The aim is to find, among 10 crystals of space group R3c, one with a lattice parameter a of 5.2831 Å, within 0.0500 Å. Candidates are calculated one by one with r2SCAN+D3(BJ)-ATM in the unnamed plane-wave code. The candidates and their known mean atomic masses:

<table>
<tr><th>candidate</th><th>mean atomic mass (u)</th></tr>
<tr><td>AlInO3</td><td>37.96</td></tr>
<tr><td>LiTaSe3</td><td>84.96</td></tr>
<tr><td>LiNbS3</td><td>39.21</td></tr>
<tr><td>ZnGeO3</td><td>37.20</td></tr>
<tr><td>LiTaS3</td><td>56.81</td></tr>
<tr><td>ScAlO3</td><td>23.99</td></tr>
<tr><td>ScGaO3</td><td>32.54</td></tr>
<tr><td>ZnSnO3</td><td>46.42</td></tr>
<tr><td>ZnSiO3</td><td>28.29</td></tr>
<tr><td>ScInO3</td><td>41.55</td></tr>
</table>

Among crystals of space group R3c, earlier results link a higher mean atomic mass to a larger lattice parameter a in most cases. The search uses this.

Candidate one is LiTaS3, at 6.2411 Å. The value exceeds the target, which points to a lower mean atomic mass. ZnSiO3, with 28.29 u, gives 4.8371 Å. By a linear estimate from the last two results, the target lies near a mean atomic mass of 37.35 u. The closest candidate left is ZnGeO3 (37.20 u), which yields 5.0082 Å. Linear estimate: a mean atomic mass of about 51.52 u. Nearest remaining candidate: ZnSnO3, at 46.42 u, giving 5.2618 Å. This crystal is the one sought, and the search ends.